### Locating a given shear modulus among crystals that contain indium

Among 16 crystals that contain indium, a crystal with a shear modulus of 31.27 GPa, to within 3.00 GPa, was sought. Candidates were calculated one after another with PET-OMAD-S, using UPET.

The following table records the formation energy of the candidates, taken from calculations made earlier.

```
candidate            formation energy (eV/atom)
K2AlInTe4 (I-42m)                         -0.72
YScIn2N4 (C2/m)                           -0.90
GaIn3SbAs2P (Pm)                          -0.17
Al2Ga2InSb5 (Cm)                          -0.11
AlGa4InN6 (P3m1)                          -0.61
Ga5InAs2P4 (P1)                           -0.33
AlInB4Sb6 (Cm)                             0.40
AlGa2In3Sb6 (P1)                          -0.09
AlIn4P5 (Cm)                              -0.27
Sc6InSnB2 (Fm-3m)                         -0.54
AlIn2SbAs2 (Cm)                           -0.20
Ga2In2Bi2SbAs (R3m)                       -0.01
ScInN2 (Pna2_1)                           -0.89
Sc3Ga2InN6 (C2/m)                         -1.03
ScAlInN3 (Cm)                             -1.05
Ga2In3As4P (Imm2)                         -0.23
```

In earlier results for crystals that contain indium, crystals whose formation energy was higher mostly had a lower shear modulus. Candidates were chosen with this in mind. The first calculation, for Ga5InAs2P4, yielded 38.69 GPa. Being too high, the result led to the choice of AlIn2SbAs2, a crystal with a higher formation energy of -0.20 eV/atom, which yielded 25.03 GPa. A linear estimate based on the last two results gave a formation energy of about -0.26 eV/atom. The candidate AlIn4P5, with -0.27 eV/atom, was closest and resulted in 32.24 GPa. This result identified the crystal that had been sought, after three runs.